Our aim is a density of 6.96 g/cm³ for Te (Pm-3m), within 0.02 g/cm³, by choosing the pressure. We find the right setting through r2SCAN calculations done with VASP. The settings open to us are limited to 0, 1, 2 and 4 GPa, so only these can be considered.

At 0 GPa, the first calculation yields 6.53 g/cm³.

The result is too low. Physics helps with the next choice here: pressure raises the density. Following this, we move to 2 GPa, which gives 6.75 g/cm³.

Fitting a straight line to the last two points, we expect the target at roughly 3.9 GPa. The closest available choice, 4 GPa, yields 6.95 g/cm³.

This value is close enough to the target, so the search is finished.